This section determines which thickness of a film with (010) faces brings the band gap of Zn2CdHgS4 (Cm) to 2.396 eV within 0.040 eV, using PBEsol in GPAW. Calculations are available only at 3.9, 5.9, 7.9 and 9.9 Å.

The initial run is made at 5.9 Å and gives 2.010 eV. This is too low, and a single run does not show which direction raises it, so a second run is made at 9.9 Å. It gives 1.605 eV. The last step went in the wrong direction, so the next run is made on the other side, at 3.9 Å. It gives 2.406 eV. This meets the target 2.396 eV within the tolerance, and no further run is needed.